For MoO2 (P4_2/mnm), the strain along [001] under uniaxial stress was sought at which the volume per atom equalled 12.27 Å³ to within 0.01 Å³. The runs used CHGNet 0.3.0 in the chgnet package. The set of settings at which runs could be made was restricted to 0, +1.2, +2.4 and +3.6 %.

Starting at 0 %, the calculated value was 12.20 Å³. The run left the value too low. As stretching a crystal usually gives it more volume, the setting was moved to +1.2 %, and the result was 12.23 Å³.

A straight line through the last two runs reached the target at about +2.8 %. The nearest setting available was +2.4 %, which gave 12.27 Å³. The result lay close enough to the target of 12.27 Å³, so the search stopped here.